Which of 15 crystals of space group R3 has a minimum optical phonon frequency of 116.7 cm⁻¹, to within 4.0 cm⁻¹? To answer this, the minimum optical phonon frequency is calculated candidate by candidate with SevenNet-l3i5, using SevenNet. The table below gives, for each candidate, the bulk modulus obtained in earlier calculations.

```json
[
  {"candidate": "Ti3AlO6", "bulk modulus (GPa)": 201},
  {"candidate": "CaZnSn2O6", "bulk modulus (GPa)": 110},
  {"candidate": "Ru4SiGe3", "bulk modulus (GPa)": 143},
  {"candidate": "YScAlBiO6", "bulk modulus (GPa)": 143},
  {"candidate": "LuGa3O6", "bulk modulus (GPa)": 170},
  {"candidate": "Co3PdSi4", "bulk modulus (GPa)": 216},
  {"candidate": "Lu2ScAlO6", "bulk modulus (GPa)": 170},
  {"candidate": "Na2TaNbO6", "bulk modulus (GPa)": 109},
  {"candidate": "Ti3GaO6", "bulk modulus (GPa)": 187},
  {"candidate": "ScGaBi2O6", "bulk modulus (GPa)": 102},
  {"candidate": "Ti3InO6", "bulk modulus (GPa)": 117},
  {"candidate": "HfTiGaCuO6", "bulk modulus (GPa)": 148},
  {"candidate": "Sc2GaInSe6", "bulk modulus (GPa)": 36},
  {"candidate": "Hg6Se5S", "bulk modulus (GPa)": 43},
  {"candidate": "In2GeSnO6", "bulk modulus (GPa)": 125}
]
```

Earlier results for crystals of space group R3 show that those with a higher bulk modulus mostly also have a higher minimum optical phonon frequency, and this guides the choice of the next candidate.

The calculation for Sc2GaInSe6, the first candidate, yields 29.1 cm⁻¹. The result is below the target, so we continue with HfTiGaCuO6, a candidate with a higher bulk modulus (148 GPa), and obtain 54.6 cm⁻¹. To raise the value toward the target, a crystal with a higher bulk modulus is chosen next: Ti3AlO6, at 201 GPa, which gives 173.7 cm⁻¹. The result is above the target, so we continue with Lu2ScAlO6, a candidate with a lower bulk modulus (170 GPa), and obtain 118.4 cm⁻¹. That agrees with the target of 116.7 cm⁻¹ closely enough, so this is the crystal in question, and the search stops.